The strain along [100] under uniaxial stress at which the band gap of ScInCdO4 (Imma) reaches 1.799 eV, within 0.006 eV, is sought by calculations with PBE in VASP 6.6.1. Runs are restricted to -3, -1.5, 0, +1.5 and +3 %.

A value of 1.757 eV results from the initial run at +3 %. The first run was made at one end of the available settings, and its value was too low. Only settings on one side remain, so +1.5 % was run next. It gave 1.802 eV.

This lies within the tolerance of the target, and the search is stopped here. Interpolated between the calculated points, the setting for exactly 1.799 eV is about +1.60 %.